Using VASP 6.6.1 at the LDA level, we calculate the minimum direct gap of 13 crystals of three elements one at a time until a value of 3.537 eV, within 0.090 eV, is found. Prior to these calculations, all structures were relaxed using HSE06.

The mean atomic mass, already known for every candidate, is listed below.

| candidate | mean atomic mass (u) |
|---|---|
| CdSiN2 (Pna2_1) | 42.13 |
| YVO4 (I4_1/amd) | 33.97 |
| SiGe5N8 (Pm) | 35.95 |
| Ca2Ge3O8 (C2/m) | 32.77 |
| Al2GeSe (I-42d) | 51.39 |
| MgSnO3 (R-3) | 38.20 |
| SnSiO4 (F-43m) | 35.13 |
| ScNbO4 (I4_1/a) | 33.64 |
| SrNb6O16 (Amm2) | 39.18 |
| Bi2SO2 (Pnnm) | 96.40 |
| LaTaO4 (Pbca) | 63.98 |
| Y2C3N6 (C2/m) | 27.08 |
| CaCu2S2 (P-3m1) | 46.26 |

In the case of crystals of three elements, earlier work shows that a higher mean atomic mass is largely associated with a smaller minimum direct gap, and the search is steered accordingly. The initial calculation, for Bi2SO2, returns a minimum direct gap of 1.194 eV. As this falls short of the target, a crystal with a lower mean atomic mass is chosen next: CaCu2S2, with 46.26 u, which gives 0.994 eV. Contrary to expectation, CaCu2S2 takes the result further from the target. The mean atomic mass is thus not all that matters, and the search proceeds. Since the result lies below the target, the next candidate should have a lower mean atomic mass. The choice is Ca2Ge3O8 (32.77 u), giving 3.535 eV. The target is reproduced within the tolerance, and this crystal is accordingly selected.